The question is at which strain along [0001] under uniaxial stress the band gap of Li3AlH6 (R-3) reaches 3.222 eV, within 0.010 eV. Calculations with PBEsol in VASP 6.6.1 answer it. Values can be obtained at 0, +1, +2 and +3 %, but not in between.

At 0 %, the first run gives 3.373 eV. Too high a result at the end of the range leaves only one direction open. The first run gave such a result. The next run therefore uses +1 %. It yields 3.312 eV.

The last step went the right way, but not far enough. The next run is at +2 %, further on. It gives 3.253 eV. This is closer, but still short of the target. The next run goes on to +3 %. It gives 3.193 eV. The best available setting is +3 %, with 3.193 eV. It is not within the tolerance of the target, 3.222 eV. The target falls between the results of the neighbouring settings +2 % and +3 %. Interpolating linearly between them gives about +2.5 %.